**Matching a wanted electron affinity within films that contain aluminium**

Among 16 films that contain aluminium, we search for one whose electron affinity is 1.819 eV within 0.100 eV. The candidates are calculated one by one with PBE0@PBE, using GPAW. All structures used here were first relaxed with PBE.

We start from results that are already available. Earlier calculations give the following values of band gap for the candidates.

```
candidate,crystal structure,film,band gap (eV)
TaAlO4(010),Pbcn,17.1 Å,5.9
AlGa4As5(100),I-4,18.2 Å,1.9
NbAlO4(100),C2/m,17.5 Å,5.9
AlGa2P2N(010),Cm,3.7 Å,3.8
AlPO4(001),P2_1,4.5 Å,8.2
Al3Ga2As5(100),Imm2,6.1 Å,1.5
Al3PN2(110),Cmc2_1,10.1 Å,3.8
Al3Ga2As2P3(100),Imm2,4.0 Å,3.4
YAlO3(11-20),R-3c,5.3 Å,6.3
AlIn2As3(100),I-4m2,6.4 Å,1.6
AlBN2(11-20),P3m1,8.6 Å,4.6
Al2O3(110),C2/m,5.7 Å,6.4
AlGa4P5(100),Imm2,5.8 Å,1.8
AlGa5N6(10-10),P31m,9.6 Å,3.9
Al2GaAsP2(010),Imm2,3.9 Å,3.3
InAlSb2(11-20),R3m,9.1 Å,2.0
```

In films that contain aluminium, as earlier results show, the electron affinity mostly decreases as the band gap becomes larger. This served as our guide in the search.

For AlGa4As5(100), the first candidate, the calculated electron affinity is 3.103 eV. To bring the value down, we take AlBN2(11-20), which has a larger band gap (4.6 eV). This gives 1.767 eV. Since this crystal meets the target, we stop here.